# SnO2 (P4_2/mnm): biaxial strain in the (110) plane required for a target minimum optical phonon frequency

The question is at which biaxial strain in the (110) plane the minimum optical phonon frequency of SnO2 (P4_2/mnm) reaches 98.47 cm⁻¹, within 2.00 cm⁻¹. Calculations with PBE in CP2K 2026.2 answer it. Calculations are available only at -1.2, 0, +1.2 and +2.4 %.

At 0 %, the first run yields 89.22 cm⁻¹. The value falls short of the target, and the way to go is not yet known. A run at -1.2 % gives 43.52 cm⁻¹. The last step led away from the target, and the run at +2.4 %, on the other side, yields 97.49 cm⁻¹. This lies within the tolerance, and the search ends after three runs.

The runs described above are listed below in the order in which they were made.

```
strain (%)	min. optical phonon at Γ (cm⁻¹)
0	89.22
-1.2	43.52
2.4	97.49
```